# Which of the crystals that contain nitrogen has the wanted band gap

Among 10 crystals that contain nitrogen, which one has a band gap of 1.06 eV (within 0.06 eV)? We compute candidates singly with LDA in PySCF. Before these calculations, PBEsol relaxes the crystal structures.

The table below lists the known mean atomic mass of each candidate.

| candidate | mean atomic mass (u) |
|---|---|
| Si2GeN4 (P2_1/m) | 26 |
| Ta3Nb3C2N4 (P-3m1) | 75 |
| B2PN (P3m1) | 17 |
| Li3N (P6/mmm) | 9 |
| In3SbN2 (P3m1) | 82 |
| GaN (rock salt) | 42 |
| ZnGeN2 (P3m1) | 42 |
| GaAl3N4 (Pm-3m) | 26 |
| PrN (rock salt) | 77 |
| NbVN2 (P4/mmm) | 43 |

To choose candidates, we use a trend from earlier results: among crystals that contain nitrogen, a higher mean atomic mass mostly comes with a smaller band gap.

First we compute B2PN and find a band gap of 0.24 eV. Too low, so we turn to a lower mean atomic mass and pick Li3N (9 u). The result is 1.10 eV. With this the target 1.06 eV is reached, and this crystal is our answer. The search uses two runs.